## What number of layers brings GaSe (P6_3/mmc) to the wanted ionisation energy

Problem: find the number of layers for which the ionisation energy of GaSe (P6_3/mmc) is 5.88 eV, within 0.04 eV. Method: calculations with HSE06@PBE, carried out in GPAW 26.7.0. The crystal structures were relaxed beforehand with PBE+D3(BJ). Keep in mind that the crystal can be computed at 1, 2, 3 and 4 layers only.

Starting at 4 layers, we obtain 5.60 eV. Next comes 2 layers, which gives 5.88 eV. It is chosen because the first run, made at the extreme setting, gave a value that was too low, so only settings on the opposite side are left to try. This meets the target of 5.88 eV within the tolerance, and the search ends.